**SrTe (rock salt): matching a target maximum zone-centre phonon frequency without LO shift through the biaxial strain in the (111) plane**

The task was to find the biaxial strain in the (111) plane that brought the maximum zone-centre phonon frequency without LO shift of SrTe (rock salt) to 124.32 cm⁻¹, within 0.70 cm⁻¹. Each run was a PBEsol calculation done in VASP 6.6.1. We restricted ourselves to -3.6, -2.4, -1.2 and 0 %, because no calculations could be carried out at any other setting.

We started at 0 % and got 119.56 cm⁻¹. We had started at one end of the range, and the result there was already too low. Because no setting lay further out on that side, the search could only continue in the other direction. The next run used -2.4 % and returned 128.70 cm⁻¹. A linear estimate from the last two runs put the target near -1.2 %. We used -1.2 %, the closest setting we could take, and obtained 124.15 cm⁻¹. That was close enough, and the search ended here.

The table below lists all the runs described above, in the order in which they were made.

```
strain (%)  max. phonon at Γ, no LO shift (cm⁻¹)
0                                         119.56
-2.4                                      128.70
-1.2                                      124.15
```